Among 14 crystals that contain niobium, we look for one whose longitudinal speed of sound comes to 6.20 km/s, allowing 0.10 km/s either way. We calculate the longitudinal speed of sound with PBEsol in VASP, one crystal at a time.

Before we begin, it helps to look at the volume per atom of each candidate. The values come from earlier calculations and are shown below.

| candidate | structure | volume per atom (Å³) |
|---|---|---|
| NbCu3Te4 | I-42m | 26.2 |
| Nb6BiSb | Pm-3 | 18.3 |
| NbMo2 | CdI2 type | 16.0 |
| Ti2NbCN2 | I4/mmm | 9.9 |
| HfNb2CN2 | P-3m1 | 11.0 |
| NbRuBi | half-Heusler | 20.2 |
| Li3NbO8 | I-42m | 10.5 |
| Zr2TaNbN4 | P-6m2 | 11.1 |
| Nb2PbO6 | P-31m | 14.3 |
| Ta2NbRu3 | P4/mmm | 15.6 |
| NbRuSi | half-Heusler | 16.7 |
| HfNbW2N4 | P3m1 | 10.4 |
| NbIn2SbO8 | Cm | 14.3 |
| NbCo2Mo | Cmmm | 13.0 |

Among crystals that contain niobium, a larger volume per atom mostly goes together with a lower longitudinal speed of sound, as earlier results show. This gives us a useful hint for choosing the next candidate. We start with Ti2NbCN2, whose longitudinal speed of sound comes out as 9.52 km/s. The result is above the target. Moving to a larger volume per atom leads to NbRuBi, whose volume per atom is 20.2 Å³. The calculation gives 4.64 km/s. A linear estimate from the last two results suggests a volume per atom of about 16.9 Å³. Among the crystals still left, NbRuSi is nearest, at 16.7 Å³. Its result is 6.09 km/s. A straight line through the last two results puts the target at a volume per atom of about 16.4 Å³. Of the candidates left, NbMo2 comes nearest, with 16.0 Å³, and it gives 6.27 km/s. Because this result is within the tolerance, this crystal is the one we were looking for.